The task is to find, among 11 crystals of four elements, a crystal with an effective electron mass of 0.526 mₑ, within 0.020 mₑ. Candidates are calculated one after another with rVV10 in VASP 6.6.1. The geometries entering these calculations come from an earlier relaxation with PBEsol. Values of the minimum direct gap from earlier calculations are available for all candidates and are listed below.

| candidate | minimum direct gap (eV) |
|---|---|
| YScGaN3 (P3m1) | 1.8 |
| AlGaIn4P6 (Cm) | 0.9 |
| K2HgCl2F2 (I4/mmm) | 3.3 |
| K2ZnCl2F2 (I4/mmm) | 4.5 |
| K2MgCl2F2 (I4/mmm) | 4.9 |
| Si4GeSnN8 (Pm) | 2.7 |
| YSc2InN4 (I-4m2) | 0.8 |
| Al2GaBN4 (I-42m) | 3.2 |
| BaSrTi2O6 (Pm) | 2.3 |
| K2CdCl2F2 (I4/mmm) | 4.3 |
| Ga6SbAsP4 (Cm) | 0.7 |

For crystals of four elements, earlier results indicate that a larger minimum direct gap mostly goes with a larger effective electron mass, and the choice of candidates is guided by this. The first candidate is AlGaIn4P6, and its effective electron mass comes out as 0.086 mₑ. The value is below the target, which points to a larger minimum direct gap. Accordingly, K2ZnCl2F2 (minimum direct gap 4.5 eV) is calculated and gives 0.481 mₑ. According to a straight line through the last two points, the target lies at a minimum direct gap of about 4.9 eV. The remaining candidate closest to this is K2MgCl2F2 (4.9 eV), giving 0.515 mₑ. Since this is within the tolerance, this crystal is the one that was looked for.